Screening of crystals with the rock-salt structure that contain tellurium for a given lattice parameter a

The search covers 15 crystals with the rock-salt structure that contain tellurium. Lattice parameter a is calculated successively with PBE in Quantum ESPRESSO until a value within 0.0400 Å of 6.4049 Å is found. Mean atomic mass is already known for each candidate:

| candidate | mean atomic mass (u) |
|---|---|
| HgTe | 164 |
| LaTe | 133 |
| InTe | 121 |
| SnTe | 123 |
| PbTe | 167 |
| BaTe | 132 |
| ZnTe | 96 |
| ScTe | 86 |
| CaTe | 84 |
| SrTe | 108 |
| MnTe | 91 |
| CdTe | 120 |
| YTe | 108 |
| GeTe | 100 |
| RhTe | 115 |

In earlier results for crystals with the rock-salt structure that contain tellurium, mean atomic mass and lattice parameter a mostly rise together: a higher mean atomic mass means a larger lattice parameter a. This informs which candidate is tried. Candidate 1: PbTe, result 6.5627 Å. The value is too high. LaTe, whose mean atomic mass is lower at 133 u, is calculated next and gives 6.4838 Å. A straight line through the last two results puts the target at a mean atomic mass of about 99 u. Of the candidates left, GeTe comes nearest, at 100 u, and it gives 6.0180 Å. Linear estimate from the last two results: mean atomic mass ≈ 127 u. Nearest remaining candidate: SnTe (123 u), result 6.4072 Å. Search complete: this crystal meets 6.4049 Å.